### Exercise: finding a target band gap among crystals that contain phosphorus

In this exercise, the band gap of 10 crystals that contain phosphorus is calculated one candidate at a time, using r2SCAN+D4 in VASP 6.6.1, until one comes within 0.1 eV of 3.4 eV. Each crystal structure was first relaxed with r2SCAN+D3(BJ), and the calculations were then performed on the relaxed structures.

Each candidate is listed below together with its mean atomic mass, which is known in advance.

| candidate | mean atomic mass (u) |
|---|---|
| SiP2 (Pbam) | 30 |
| PI5 (P4/nmm) | 111 |
| SbP5 (Cm) | 46 |
| AlB7P8 (Pmm2) | 22 |
| AgBiPCl (R3m) | 96 |
| BaP2H4O4 (Ccce) | 24 |
| In2PTe (Imma) | 97 |
| PHF2 (P2_12_12_1) | 17 |
| AsP5 (Cm) | 38 |
| CdPSe3 (R-3) | 76 |

To guide the choice, we rely on earlier results for crystals that contain phosphorus: where the mean atomic mass is higher, the band gap is mostly smaller.

1. First, CdPSe3 is calculated, giving a band gap of 1.7 eV.
2. To bring the value up, we pick a crystal with a lower mean atomic mass: AsP5, at 38 u. This gives 0.4 eV.
3. The result for AsP5 moved away from the target, against the rule of thumb, so the mean atomic mass is not all that matters. The search continues. Since the value is too low, we try AlB7P8, whose mean atomic mass is lower at 22 u. The result is 0.4 eV.
4. The result is below the target, so we move to a crystal with a lower mean atomic mass. We choose PHF2 (17 u), which gives 3.4 eV.

The target of 3.4 eV is met within the tolerance, so this is the crystal we wanted.